**Crystals of three elements: screening by effective hole mass**

Goal: which of 9 crystals of three elements has an effective hole mass of 1.40 mₑ, within 0.07 mₑ? Effective hole mass calculated one candidate at a time, with PBE in VASP 6.6.1. Known from earlier runs: the minimum direct gap of each candidate. See the table.

```
candidate  structure  minimum direct gap (eV)
Nb2PbO6           R3                     2.79
Na2HCl        P4/mbm                     3.34
K2NaCl3       I4/mmm                     4.84
YNbO4           P2/c                     3.77
TaBiO4        I4_1/a                     3.59
LiAg3O2         Ibam                     0.76
HfTiO4      P2_12_12                     2.61
CaGeS2          R-3m                     1.63
Al3AsP2         Pmm2                     1.45
```

We pick using a trend seen before in crystals of three elements. Those with a larger minimum direct gap mostly have a larger effective hole mass. The trend is not assumed beyond crystals of three elements.

1. Began with CaGeS2, which gives 0.43 mₑ.
2. This is below the target, so a crystal with a larger minimum direct gap is next: Na2HCl, with 3.34 eV. It gives 1.10 mₑ.
3. Linear estimate: minimum direct gap near 4.11 eV. Nearest remaining candidate is YNbO4, at 3.77 eV. Got 1.79 mₑ.
4. From the last two results, a straight line points to a minimum direct gap of about 3.53 eV. Ran TaBiO4 (3.59 eV): 1.43 mₑ.

This is the one. We stop here.